I tried to determine the share of Pd replaced by Pt at which Pd (fcc) reaches a mean nearest-neighbour distance of 2.7662 Å, allowing a deviation of 0.0010 Å. All runs were done with PBEsol in Quantum ESPRESSO 7.5. My calculations are limited to the settings 0, 25, 50, 75 and 100 %.

At 25 %, where I began, the value came out as 2.7465 Å. The value was below the target, but with only one run I did not know in which direction to change the setting. I therefore tried 0 % next and got 2.7425 Å. Since the value moved away from the target, I turned around and tried 50 %, which gave 2.7509 Å.

I had moved in the right direction but was still short of the target, so my next run was at 75 %, further along. The result was 2.7588 Å. A straight line through the last two runs reaches the target at about 98 %. The nearest setting I could use was 100 %, and it gave 2.7667 Å. Because this result is within the tolerance of the target, I did not need any further runs.